Our aim is to tune the strain along [0001] under uniaxial stress until the density of NiPt (WC type) equals 15.632 g/cm³ within 0.010 g/cm³, with every step computed using r2SCAN in VASP. The settings available for the runs are limited to 0, +1.2, +2.4 and +3.6 %.

A first calculation at 0 % returns 15.792 g/cm³.

The result up to this point is too high. It is known that stretching a crystal usually lowers its density, so the setting has to be shifted accordingly, and with +2.4 % the calculation gives 15.635 g/cm³.

Since this is within the tolerance, no further runs are needed, and the search ends after two runs.